The volume per atom of FeSe2 (Pnnm) depends on the strain along [001] under uniaxial stress, and the task is to find the setting at which it equals 16.68 Å³ within 0.02 Å³. All calculations use PET-OMat-S in UPET. For this question, the available settings are -2, -1, 0, +1 and +2 %. Runs at any setting in between cannot be made.

The initial run is made at 0 % and gives 16.59 Å³. Stretching a crystal usually gives it more volume, as is known from physics. With the current value too low, this fixes the side on which the next setting lies, and +2 % was therefore run. Its result was 16.77 Å³. Drawing a straight line through the last two runs places the target near +1.0 %. The closest setting that can be used is +1 %, and there the result is 16.68 Å³. The value now agrees with the target of 16.68 Å³ within the tolerance, and the search is complete after three runs.